Target: a lattice parameter a of 3.859 Å for BN (zinc blende), within 0.040 Å. Setting: share of B replaced by Ga. Method: r2SCAN in VASP. Runs can be done only at 0, 25, 75 and 100 %, and at no other settings.

The first run, at 75 %, gives 4.285 Å. The value is too high so far. One run is not enough to tell which direction helps, so we try 0 % next, which gives 3.613 Å. A linear estimate from the last two runs points to about 27 %. The closest setting we can use is 25 %, and it gives 3.859 Å. That is within tolerance of the target, so the search stops here after three runs.